### Dependence of the density of Co (fcc) on the share of Co replaced by Pt

I looked for the share of Co replaced by Pt at which the density of Co (fcc) reaches 10.5 g/cm³, within 0.6 g/cm³, by calculating it with r2SCAN in VASP 6.6.1. Only 0, 12.5, 50, 87.5 and 100 % can be used as settings.

I started at 100 %, which gives 21.1 g/cm³. First run: an extreme setting, and the value is too high. There is nothing further out in that direction, so the search moves the other way. 50 % gives 15.8 g/cm³. Since the last step did not go far enough, I moved on to 12.5 % and obtained 10.9 g/cm³. The value is within the tolerance, so the search was complete after three runs.